Searching crystals that contain mercury for a target isotopically pure lattice thermal conductivity at 300 K

Which of 8 crystals that contain mercury has an isotopically pure lattice thermal conductivity at 300 K of 4.52 W/(m K), within 0.04 W/(m K)? To find out, we calculate the isotopically pure lattice thermal conductivity at 300 K with PET-OMAD-S in UPET 0.3.1 for one candidate after another. For each candidate, the Debye temperature from earlier calculations is as follows.

| candidate | elastic Debye temperature (K) |
|---|---|
| AlAgHg2Se4 (I-42m) | 173.8 |
| K4HgP2 (R-3m) | 169.9 |
| Na2HgO2 (I4/mmm) | 286.8 |
| CdHg2SeS2 (Cmc2_1) | 162.5 |
| MgHg2S3 (I-4m2) | 187.4 |
| Cd2HgSeS2 (Imm2) | 178.0 |
| CdHgTeSe (Pmm2) | 145.1 |
| HgZnTe2 (P-4m2) | 163.6 |

The choice is guided by what earlier results show for crystals that contain mercury: where the Debye temperature is higher, the isotopically pure lattice thermal conductivity at 300 K is mostly higher as well. Starting with K4HgP2, we obtain 0.93 W/(m K). Too low. Moving to a higher Debye temperature, the search takes MgHg2S3, at 187.4 K, which returns 1.29 W/(m K). The value lies below the target. The next candidate, Na2HgO2, has a higher Debye temperature of 286.8 K and yields 4.52 W/(m K). That matches the target of 4.52 W/(m K), so this crystal is the one sought.